## AlS (P6_3/mmc): adjusting pressure to reach a given lattice parameter a

This entry determines, by rVV10 calculations in VASP, the pressure at which AlS (P6_3/mmc) attains a lattice parameter a of 3.561 Å within 0.005 Å. The available settings are limited to 0, 1.5, 3 and 6 GPa. No other settings can be run.

The first run, at 0 GPa, gives 3.610 Å.

So far the result is too high. It is known that pressure usually shortens the lattice parameters. This points me to 3 GPa, and that run gives 3.560 Å. This meets the target of 3.561 Å within the tolerance, so no further run is needed.